Calculations with LDA in GPAW are used to identify the thickness of a film with (110) faces that brings the band gap of MgCdTe2 (I-42d) to 1.794 eV, within 0.030 eV. Structural relaxation preceded these calculations and was performed with PBEsol. For this purpose, computations are limited to the values 4.6, 6.9, 9.1 and 11.4 Å.

The starting point is 9.1 Å, which gives 1.890 eV. The result lies above the target. Since one run alone does not show which way to go, a further calculation follows at 11.4 Å. It yields 1.776 eV. With this result the target of 1.794 eV is met within the tolerance, and the search is complete.